We want the share of S replaced by Se at which Cd2TeS (P3m1) has a mean nearest-neighbour distance of 2.6060 Å, give or take 0.0030 Å. The runs below use PBEsol in Quantum ESPRESSO. Only the following settings are available for the runs: 0, 25, 50, 75 and 100 %.

Starting at 25 %, the run gives 2.6140 Å.

Too high, but a single run doesn't show the trend. A second run at 50 % gives 2.6287 Å.

From the last two results, a straight line hits the target at roughly 11 %. The nearest setting, 0 %, gives 2.6005 Å.

No setting hits the target. The neighbouring settings 0 % and 25 % give results on either side of 2.6060 Å, but neither is within the tolerance. The closer one is 0 %, with 2.6005 Å. A straight line between the two results reaches 2.6060 Å at about 10 %.